The aim is to identify, among 15 crystals that contain zinc, a crystal whose bulk modulus is 50.35 GPa within 2.00 GPa. Candidates are calculated sequentially with LDA, using Quantum ESPRESSO.

Values of formation energy for the candidates, as obtained in earlier calculations, are collected below.

| candidate | structure | formation energy (eV/atom) |
|---|---|---|
| ZnSe | zinc blende | -0.659 |
| Zn3Hg2Te4Se | Imm2 | -0.282 |
| ZnTe | zinc blende | -0.380 |
| ZnCd2HgS4 | P-4m2 | -0.603 |
| ZnCd2HgTe4 | P-4m2 | -0.278 |
| Ba3Zn2Cd | P-3m1 | -0.187 |
| Zn4TeSe2S | Amm2 | -0.606 |
| ZnTe | wurtzite | -0.374 |
| LaZn | CsCl type | -0.272 |
| MgZn2Se3 | P3m1 | -0.835 |
| ZnAlGaSe4 | I-4 | -0.701 |
| ZnO | rock salt | -1.581 |
| Sc2ZnCd | Heusler | -0.355 |
| ZnHg2Te3 | I-4m2 | -0.185 |
| Ba3ZnCd2 | P-3m1 | -0.250 |

Earlier results for crystals that contain zinc show that those with a higher formation energy mostly have a lower bulk modulus. This guides the choice of candidates. Starting with Ba3ZnCd2, the calculated bulk modulus is 28.33 GPa. This is below the target, so a crystal with a lower formation energy is taken next: ZnTe (zinc blende), with a formation energy of -0.380 eV/atom. It gives 57.16 GPa. The last two results, taken on a straight line, reach the target at a formation energy of approximately -0.349 eV/atom. The candidate closest to this value is Sc2ZnCd (-0.355 eV/atom), for which the result is 89.56 GPa. The value for Sc2ZnCd runs counter to the rule of thumb and moves away from the target. Factors other than the formation energy evidently contribute, and further candidates are examined. With the value too high, the next choice is ZnCd2HgTe4, whose formation energy of -0.278 eV/atom is higher. The calculation gives 49.23 GPa. This lies within the tolerance, which identifies this crystal as the one sought.